My target is a mean nearest-neighbour distance of 2.1421 Å for SiGe5C2 (R3m), with a tolerance of 0.0010 Å. I vary the biaxial strain in the (0001) plane and calculate each setting with AM05 in SIESTA. I can only run calculations at the following settings: -2, -1, 0, +1 and +2 %.

I started at 0 %, which gives 2.1361 Å. The value so far was too low. Since stretching a crystal usually moves its atoms apart, I moved to +2 %, on the side this points to, and obtained 2.1479 Å. Fitting a line to the last two runs puts the target at about +1.0 %, so I went to +1 % as the nearest setting. It gives 2.1417 Å. This result lies within the tolerance, and I ended the search at this point.

The following table gathers the runs discussed above, listed in the sequence in which I performed them.

```
strain (%)  mean nearest-neighbour distance (Å)
0                                        2.1361
2                                        2.1479
1                                        2.1417
```